Crystals that contain aluminium: screening by formation energy

This section searches 12 crystals that contain aluminium for one whose formation energy is −0.562 eV/atom, within 0.090 eV/atom. Each candidate is calculated separately with PBEsol in VASP.

Earlier calculations give the following values of mean nearest-neighbour distance for the candidates.

```
candidate	structure	mean nearest-neighbour distance (Å)
Al2CuPt2Ir	P-4m2	2.5109
NaLuAl4	Pm	2.8493
Al2InB5N8	I-4m2	1.6540
Zn4Al5Au	Cm	2.5787
TaAl10Cu	R-3	2.7183
HfAl2PbO6	R32	1.9677
ScAlSb2O6	C2/m	1.9528
Ta5Al2C3	R-3m	2.3088
Al2Ni	CdI2 type	2.4540
Al3Cu2	R-3m	2.5563
Al2B2P3N	Fmm2	1.8644
TbZn2Al	Heusler	2.8402
```

In selecting candidates, use was made of the observation that crystals that contain aluminium with a larger mean nearest-neighbour distance mostly have a higher formation energy, according to earlier results. The search begins with Zn4Al5Au, which gives 0.019 eV/atom. The result lies above the target, so Ta5Al2C3, whose mean nearest-neighbour distance is smaller at 2.3088 Å, is calculated next. It yields −0.613 eV/atom. Its value lies within the tolerance, and it is thus the crystal sought.